The question here is at which biaxial strain in the (110) plane the effective hole mass of CuAg3I4 (P-43m) reaches 0.566 mₑ, within 0.005 mₑ, and calculations with PBE in the unnamed code are used to answer it. At our disposal are runs at the settings 0, +0.8, +1.6 and +2.4 % and at no others, and it is within this set that the answer has to be found.

Starting at 0 %, one obtains 0.474 mₑ. The search began at an end of the available settings, where the result proved too low. With every remaining option on the opposite side, the natural next step was +0.8 %, and it produced 0.481 mₑ.

Since the last step moved towards the target without reaching it, the setting is carried on to +1.6 %, which yields 0.553 mₑ. This is closer, though not yet close enough, so we continue in the same direction to +2.4 %, where the result is 0.580 mₑ. The search therefore stops here. The target value 0.566 mₑ lies between the results for the adjacent settings +1.6 % and +2.4 %, but both miss it by more than the tolerance allows. The better of the two is +1.6 %, with 0.553 mₑ, while a straight line through both results meets the target at approximately +1.99 %.